Target lattice parameter a of Ta2O5 (C2/c) via control of share of Ta replaced by V

This search determines the share of Ta replaced by V that brings the lattice parameter a of Ta2O5 (C2/c) to 12.0309 Å, within 0.0700 Å. Calculations use PBEsol and are performed in GPAW. Runs are available only at the following settings: 0, 25, 50, 75 and 100 %.

Starting at 25 %, the result is 12.6196 Å. This is above the target. One run does not show in which direction to move, so a second run is made at 0 %. It gives 12.8347 Å. From a linear estimate the target lies at about 93 %. At 100 %, the nearest available setting, the value is 11.8816 Å. A straight line through the two most recent results crosses the target at approximately 84 %. Calculated at 75 %: 12.2226 Å. Since the target of 12.0309 Å lies between the results for the adjacent settings 75 % and 100 %, and neither is within the tolerance, the search stops here. Best result: 100 %, with 11.8816 Å. The straight line joining both results crosses the target at roughly 89 %.